Which biaxial strain in the (0001) plane gives Si4Ge3Sn4C5 (P3m1) a strain normal to the plane of 0.449 %? A result within 0.070 % counts as a hit. Runs are made with rev-vdW-DF2 in VASP. Settings in between cannot be run. The allowed settings are -2.4, -1.2, +1.2 and +2.4 %.

The first setting tried is +2.4 %. It yields -0.403 %. The last result was too low. The next step follows from the fact that a crystal that is stretched in a plane usually gets thinner across it. We therefore try -1.2 %. The run gives 0.425 %. This value is close enough to the target. No further runs are needed.